To find where the transverse strain of FeTe2 (Pnnm) equals -0.308 % within 0.030 %, we vary the strain along [010] under uniaxial stress and calculate each setting with PBEsol in VASP 6.6.1. We compute this quantity only at -2, -1, +1 and +2 %.

The first run, at -1 %, gives 0.169 %.
With the current value too high, we turn to +2 %, because a crystal that is stretched in one direction usually shrinks across it. This run yields -0.305 %.
This run satisfies the tolerance and completes the search.